Which of 10 crystals that contain germanium has a band gap of 4.7 eV, within 0.2 eV? To find out, the band gap is calculated for one candidate at a time with HSE06 in the unnamed code. The structures used here were not relaxed with the same method but had been relaxed beforehand with PBEsol. Each candidate's mean atomic mass, known beforehand, appears in the table that follows.

```
candidate,structure,mean atomic mass (u)
ZrSiGe2O8,Cmm2,32.7
HfGe5N4O6,Cm,43.4
MnCoGe,P6_3/mmc,62.2
HfSiGeSnO8,Imm2,43.8
Zr3GeO8,Cmmm,39.5
LiGeBO4,I-4,22.1
TiSiGeSnO8,Imm2,32.9
Mn2SiGe,P2_1,52.6
GaRu3Ge2,P6/mmm,86.4
Hf2SiGeTe2,P-4m2,118.8
```

In earlier results for crystals that contain germanium, a higher mean atomic mass has mostly been accompanied by a smaller band gap. We use this trend to decide which of the candidates to examine.

Taking Hf2SiGeTe2 first, we obtain 0.0 eV.

That result is too low, so a crystal with a lower mean atomic mass comes next: Mn2SiGe, whose mean atomic mass is 52.6 u. It gives 0.0 eV.

Because the last value is too low, the next candidate should have a lower mean atomic mass. LiGeBO4, at 22.1 u, is chosen and yields 6.7 eV.

A straight line through the last two results puts the target at a mean atomic mass of about 31.2 u. Of the candidates left, ZrSiGe2O8 comes nearest, at 32.7 u, and it gives 4.1 eV.

The results gathered so far, read alongside the rule that steered the search, point to a mean atomic mass somewhere between 22.1 u and 32.7 u for the crystal we are looking for. None of the remaining candidates lies in that range, so the search stops here. Of all the crystals computed, ZrSiGe2O8 came nearest, at 4.1 eV.